**Searching crystals that contain tin for a target band gap**

One candidate at a time, PW91 calculations in VASP give the band gap of 11 crystals that contain tin, with the aim of reaching 2.43 eV within 0.10 eV. All structures used here had first been relaxed with r2SCAN.

The following table lists the candidates and their mean atomic masses, which are already known.

```
candidate	structure	mean atomic mass (u)
Zn2SiSnO6	R3	37.4
HfSn3O8	P-42m	55.2
Si3Sn9O16	C222	50.3
Sr3Zr2SnO9	Cmmm	47.2
Hf2SnO6	P-3m1	63.5
Ba2SrZr2SnO9	Cmmm	53.8
SrZr2SnO6	P4/mmm	48.5
Ge3Sn9O16	C222	55.1
ZnSn3S4	P3m1	68.7
Cs4GeSnCl12	R-3m	63.8
MoSn3S8	R-3m	59.0
```

Since earlier results for crystals that contain tin show that those with a higher mean atomic mass mostly have a smaller band gap, the mean atomic mass of each candidate offered a guide to where its band gap would lie.

1. The search starts with Ba2SrZr2SnO9, which gives a band gap of 3.71 eV.
2. This is above the target, and Hf2SnO6 is chosen next for its higher mean atomic mass of 63.5 u. It yields 2.74 eV.
3. A straight line through the last two results puts the target at a mean atomic mass of about 66.6 u. Of the candidates left, ZnSn3S4 comes nearest (68.7 u), and it gives 0.94 eV.
4. The last two results, joined by a straight line, point to a mean atomic mass of about 64.4 u. Running Cs4GeSnCl12 (63.8 u), the nearest remaining, gives 2.43 eV.

With this, the search has found the crystal it was looking for after four runs.